### Finding the strain along [110] under uniaxial stress at which TiN (rock salt) reaches a given uniaxial stress

At which strain along [110] under uniaxial stress does the uniaxial stress of TiN (rock salt) come to 2.1 GPa, to within 0.4 GPa? We answer this question with PET-OMAD-S calculations in UPET 0.3.1. Runs may be carried out at -1, -0.5, +0.5 and +1 %, and at no other settings.

At +1 %, the initial run gives 3.8 GPa. As the value found so far is too high and more stretching needs more tensile stress, the search continues with +0.5 %. The result at this setting is 1.9 GPa. This value is close enough to 2.1 GPa, and the search is complete after two runs.